# Finding the pressure that gives LiBS2 (R3m) the wanted change in volume per atom

The question is at which pressure the change in volume per atom of LiBS2 (R3m) reaches -3.0 %, within 0.3 %. We answer it with AM05 calculations in SIESTA 5.4.2. We can only run the calculation at a fixed set of settings, namely 2, 4, 6 and 8 GPa.

Starting at 6 GPa, the result is -7.8 %. We're below the target, and from one run we can't see which way to go. The next run, at 4 GPa, gives -5.6 %. A straight line through the last two results hits the target at roughly 1.6 GPa. The nearest setting to that is 2 GPa, which gives -3.0 %. That meets the target of -3.0 % within the tolerance. The search took three runs in total.